We have 9 crystals of space group Cm. We want one whose minimum direct gap is 2.57 eV, give or take 0.07 eV. The minimum direct gap comes from PBEsol calculations in the unnamed plane-wave code, one crystal after another. From earlier calculations, the formation energy of each candidate is known:

```
candidate   formation energy (eV/atom)
ZrTi2Pb3O9                      -2.427
Y2ScGaN4                        -1.371
Y2ScAlN4                        -1.591
B6AsN5                          -0.653
Y2ScInN4                        -1.354
AlGa3AsP3                       -0.420
ScGa2B3N6                       -0.702
ScAl2InO6                       -2.746
In5BP6                          -0.129
```

For crystals of space group Cm, a higher formation energy mostly means a smaller minimum direct gap. We use this to choose the next candidate. First candidate: Y2ScGaN4. Result: 1.25 eV. The result is below the target. Next: a crystal with a lower formation energy, namely ScAl2InO6 (-2.746 eV/atom). Result: 3.24 eV. From a straight line through the two most recent points, a formation energy of about -2.283 eV/atom is expected to meet the target. Among those left, ZrTi2Pb3O9 (-2.427 eV/atom) is nearest, and its result is 2.54 eV. This is the crystal we wanted. It took three runs.